Which of 9 crystals of space group R-3m has a minimum optical phonon frequency of 120.7 cm⁻¹, within 4.0 cm⁻¹? Candidates are calculated one by one with LDA in GPAW. Candidates and their bulk modulus, from earlier calculations:

| candidate | bulk modulus (GPa) |
|---|---|
| LiAlS2 | 70.6 |
| NaYS2 | 53.9 |
| ScInN2 | 211.5 |
| CsBiS2 | 45.8 |
| Ba2PI | 32.1 |
| Mg2PI | 51.3 |
| LiYTe2 | 39.7 |
| LiAlSe2 | 57.6 |
| NaYF4 | 65.9 |

The choice rests on earlier results for crystals of space group R-3m. There, the minimum optical phonon frequency is mostly higher where the bulk modulus is higher.

Starting with CsBiS2 gives 45.9 cm⁻¹. The last result is below the target, so the search moves to a higher bulk modulus. NaYF4, with 65.9 GPa, gives 110.3 cm⁻¹. The last two points suggest, on a straight line, a bulk modulus of about 69.1 GPa. With 70.6 GPa, LiAlS2 is the closest remaining choice, giving 198.1 cm⁻¹. In total, three runs were made. Following the rule that guided the search, the results point to a bulk modulus between 65.9 GPa and 70.6 GPa. No untried candidate has a bulk modulus there. The closest one was NaYF4, at 110.3 cm⁻¹. This ends the search without a match.